# TaP (I4_1md): the biaxial strain in the (100) plane that gives a wanted density

Question: which biaxial strain in the (100) plane gives TaP (I4_1md) a density of 11.74 g/cm³, to within 0.04 g/cm³? Runs with VASP at the SCAN level settle it. The calculations are limited to -3, -1.5, 0, +1.5 and +3 %.

Starting at 0 %, we obtain 11.35 g/cm³. So far the result is too low, and stretching a crystal usually lowers its density. The search therefore moves to -3 %, with 11.75 g/cm³. The result is within tolerance, which ends the search after two runs.